We want the mean nearest-neighbour distance of CdSe (zinc blende) to come to 2.6707 Å, give or take 0.0030 Å, by changing the pressure. Each run is a calculation with PET-OMat-S in UPET. Only the following settings are available for runs: 0, 1, 2, 3 and 4 GPa.

A first calculation at 2 GPa yields 2.6515 Å.

Here pressure usually brings the atoms closer together. With the value so far too low, that places the next run at 0 GPa, and the result there is 2.6879 Å.

Drawing a straight line through the last two results, we expect the target near 0.9 GPa. We run at 1 GPa, the closest setting available, and obtain 2.6689 Å.

This result is close enough to the target of 2.6707 Å, and we stop here after three runs.